Tuning TiVGe4 (F222) to a target volume per atom by way of the biaxial strain in the (001) plane

This search looks for the biaxial strain in the (001) plane that brings the volume per atom of TiVGe4 (F222) to 15.877 Å³, within 0.030 Å³, using SevenNet-l3i5 in SevenNet. Runs are possible only at 0, +0.8, +1.6 and +2.4 %.

First run at 0 % gives 15.519 Å³. Current result too low, and stretching a crystal usually gives it more volume, so the search moves to +1.6 %. Result: 15.870 Å³. Close enough to 15.877 Å³, and the search stops here.